Finding the pressure that gives WS3 (P6/mmm) a chosen density

For WS3 (P6/mmm), which pressure gives a density of 4.37 g/cm³, to within 0.02 g/cm³? Calculations with PBEsol, run in VASP, will tell us. The runs are restricted to 0, 2, 4 and 6 GPa, and no other settings can be used.

At 0 GPa, the first calculation gives 4.26 g/cm³. Our value is too low. It is known that pressure raises the density, so the search continues with 4 GPa. This gives 4.47 g/cm³. A linear estimate from the last two runs puts the target at about 2.1 GPa. The nearest setting we can use is 2 GPa, giving 4.37 g/cm³. This result is close enough to the target, so no further runs are needed.